**Tuning the mean nearest-neighbour distance of Ta2MoCN2 (Amm2) through the shear strain between [001] and [100]**

The mean nearest-neighbour distance of Ta2MoCN2 (Amm2) depends on the shear strain between [001] and [100]. We look for the shear strain between [001] and [100] that gives 2.0453 Å, within 0.0006 Å. For this we run PBEsol calculations in VASP. Settings in between cannot be run. The allowed settings are 0, +1.2, +2.4 and +3.6 %.

The first run is at 0 %. It gives 2.0525 Å.

The first run used the setting at one end of the range, and its result was too high. Only settings on one side of it are left. The next run uses +2.4 %. It gives 2.0449 Å.

The value lies within the tolerance. We stop after two runs.

To hit exactly 2.0453 Å, the setting would be about +2.27 %. This follows from interpolation between the runs.